I wanted to know at which biaxial strain in its plane the mean nearest-neighbour distance of GaS (single layer) reaches 2.3628 Å, within 0.0020 Å. I answered this with calculations using PBEsol in GPAW. Only the settings -1.5, 0, +1.5 and +3 % are open to calculation here.

A first calculation at 0 % gives 2.3482 Å. So far the value is too low. Since stretching a crystal usually moves its atoms apart, I moved to +3 %, which gives 2.3781 Å. Drawing a straight line through the last two points puts the target at about +1.5 %. At +1.5 %, the closest available setting, the result is 2.3629 Å. That result lies close enough to the target of 2.3628 Å, and the search stops after three runs.